We search 9 films with (11-20) faces that contain phosphorus for an electron affinity of 4.6 eV, with a tolerance of 0.1 eV, calculating one candidate at a time with PBEsol in Quantum ESPRESSO 7.5.

Earlier calculations have already provided the band gap for all the candidates, which are listed here.

| candidate | crystal structure | film | band gap (eV) |
|---|---|---|---|
| Ga5As4P(11-20) | R3m | 7.9 Å | 0.94 |
| Al4GaAs2P3(11-20) | R3m | 3.9 Å | 1.93 |
| B5Sb2AsP2(11-20) | R3m | 6.9 Å | 0.29 |
| AlGa3As2P2(11-20) | R3m | 3.9 Å | 1.71 |
| SrIn2P2(11-20) | P6_3/mmc | 4.1 Å | 0.60 |
| Al2Ga3P5(11-20) | R3m | 7.7 Å | 1.16 |
| Cd2Si2SbP3(11-20) | – | 8 Å, Sb at the surface | 0.40 |
| AlInSbP(11-20) | P3m1 | 6.4 Å | 0.72 |
| Ga4InAs2P3(11-20) | R3m | 6.0 Å | 0.31 |

Previous work on films with (11-20) faces that contain phosphorus shows that a larger band gap mostly comes with a smaller electron affinity, which gives us a sensible order in which to try the candidates.

We start with SrIn2P2(11-20). Its electron affinity is calculated to be 3.1 eV. To bring the value up, we pick a crystal with a smaller band gap: Ga4InAs2P3(11-20), at 0.31 eV. This gives 4.9 eV. From a straight line through the two most recent results, we need a band gap of about 0.36 eV. Cd2Si2SbP3(11-20), with 0.40 eV, is the closest of the remaining candidates and gives 4.4 eV. After three runs, the search stops without a match. Judging by the results so far and the rule that guided the search, the crystal we want should have a band gap between 0.31 eV and 0.40 eV, but none of the untried candidates falls in that range. The closest result was that of Cd2Si2SbP3(11-20), at 4.4 eV.